Minimum direct gap as a selection criterion for crystals of two elements

Among 10 crystals of two elements, which one has a minimum direct gap of 1.1 eV, to within 0.1 eV? Candidates are calculated one after the other with LDA in SIESTA. The geometries were taken from an earlier relaxation carried out with PBE. The table below gives the known mean atomic mass of every candidate.

| candidate | mean atomic mass (u) |
|---|---|
| ZrC (R3m) | 52 |
| Si3Ge (Imm2) | 39 |
| TiO2 (I4_1/amd) | 27 |
| SiC (P6_3mc) | 20 |
| NaS (P6_3/mmc) | 28 |
| Si3Ge (R3) | 39 |
| FeAs2 (Pnnm) | 69 |
| SnO2 (P4_2/nmc) | 50 |
| Al2O3 (R-3) | 20 |
| SnS2 (Fd-3m) | 61 |

The selection of candidates is guided by earlier results for crystals of two elements, in which a higher mean atomic mass mostly goes with a smaller minimum direct gap.

The search begins with Si3Ge (Imm2). Its minimum direct gap is calculated to be 0.3 eV. Since the result falls short of the target, the next candidate should have a lower mean atomic mass. NaS, at 28 u, is selected and yields 1.1 eV. With this result the search is complete after two runs. The crystal matches 1.1 eV within the tolerance.